This section determines the strain along [0001] under uniaxial stress at which the uniaxial stress of Ga4SiPb (R3m) reaches 0.421 GPa, within 0.060 GPa. The question is answered by calculations with PBEsol in VASP 6.6.1. The set of permitted settings comprises -2, -1, +1 and +2 % and nothing beyond these.

At +1 %, the first run produces a value of 0.312 GPa. It is known that more stretching needs more tensile stress. As the value at this stage is too low, the search proceeds to +2 %, which gives 0.604 GPa. The target of 0.421 GPa is bracketed by the results for +1 % and +2 %, which are neighbours among the available settings, and neither is within the tolerance. The setting +1 % comes nearest, with 0.312 GPa, and a straight-line interpolation suggests that the target corresponds to about +1.4 %.